Goal: the pressure at which the volume per atom of AlGaAsP (Pmc2_1) reaches 21.84 Å³, within 0.03 Å³. Calculations with PBE+D3 in GPAW 26.7.0 answer this. Calculations can be run at 0, 0.5, 1, 1.5 and 2 GPa and at no other settings.

Run 1 at 0 GPa gives 22.01 Å³.

The value so far is too high. Since pressure lowers the volume per atom, the next run used 1 GPa, which gave 21.73 Å³.

A linear estimate from the last two runs puts the target near 0.61 GPa. We run at 0.5 GPa, the closest available setting, and get 21.86 Å³.

The result meets the target of 21.84 Å³ within tolerance, and the search is complete.